The question is which pressure gives CdS (zinc blende) a volume per atom of 22.36 Å³, within 0.10 Å³. It was answered by calculations with PBEsol in Quantum ESPRESSO. Bear in mind that we can only look at 0, 2, 4 and 8 GPa, since those are the settings for which runs can be done here.

A first calculation at 0 GPa yields 24.68 Å³. The value so far is too high. Since pressure lowers the volume per atom, the next setting to try is 4 GPa, which gives 23.33 Å³.

From the last two runs, a linear estimate places the target at about 6.9 GPa. At 8 GPa, the closest available setting, the result is 22.29 Å³. The search is finished: the result lies within the tolerance, reached in three runs.

The table below lists every run described above, in the order in which they were made.

| pressure (GPa) | volume per atom (Å³) |
|---|---|
| 0 | 24.68 |
| 4 | 23.33 |
| 8 | 22.29 |